Using CP2K 2026.2 at the LDA level, we search for the share of Si replaced by Ge at which Si3N4 (I-43d) attains a band gap of 2.4 eV, to within 0.1 eV. The search is restricted to the discrete settings 0, 16.7, 50, 83.3 and 100 %.

The search begins at 16.7 %, where the value is 3.7 eV. With the result too high and only one point available, the trend cannot be inferred, so we also calculate at 50 %, obtaining 3.4 eV. Moving further in the same direction, to 100 %, is required, as the last step did not go far enough. The result is 2.4 eV. This value meets the target within the tolerance, and no further calculations are required.